### Matching a set band gap within crystals that contain yttrium

We look among 10 crystals that contain yttrium for one whose band gap is 0.79 eV, to within 0.04 eV. Each candidate is calculated separately with r2SCAN+rVV10 in VASP. All structures were first relaxed with r2SCAN. The calculations here then started from them. The mean atomic mass is known for all candidates. Here it is:

```
candidate           mean atomic mass (u)
YTeO (Cmce)                         77.5
YIn3Te4 (I422)                     118.0
YSc2AlN4 (Cm)                       32.7
Y2Sc2InN5 (Immm)                    45.3
YSc4N5 (R-3m)                       33.9
Y2Re4SiGeC2 (Amm2)                 104.7
Y3Mg3AgAu2 (Amm2)                   93.5
YC2 (I4/mmm)                        37.6
YScInN3 (Imm2)                      48.5
YSc6InN8 (C2/m)                     36.6
```

Earlier results on crystals that contain yttrium link the two properties. Where the mean atomic mass is higher, the band gap is mostly smaller, and this guides which candidate to try. Starting with YIn3Te4, we get a band gap of 0.00 eV. The value falls short. A lower mean atomic mass should help, so YTeO, at 77.5 u. It gives 0.00 eV. The result is below the target, so we move to a lower mean atomic mass. YSc2AlN4 has 32.7 u and gives 0.80 eV. That settles it. This crystal is the one looked for.